We look for the share of Te replaced by S that brings the density of ZnTe (zinc blende) to 4.79 g/cm³. A deviation of 0.08 g/cm³ is allowed. The method is WC, in SIESTA. The choice of setting is limited to 0, 25, 50, 75 and 100 %.

The calculation at 50 % comes first. It gives 5.04 g/cm³. The result is too high. To find which way to go, the next run is at 25 %. It gives 5.34 g/cm³. A straight line through the last two runs reaches the target at about 71 %. The nearest available setting is 75 %. It gives 4.63 g/cm³. The target 4.79 g/cm³ lies between the results for 50 % and 75 %. Neither result is within the tolerance. The closest is 75 %, with 4.63 g/cm³. A straight line between the two results reaches the target at about 65 %.

The runs are collected in the following table, in the order they were made.

```
share replaced (%)  density (g/cm³)
50                             5.04
25                             5.34
75                             4.63
```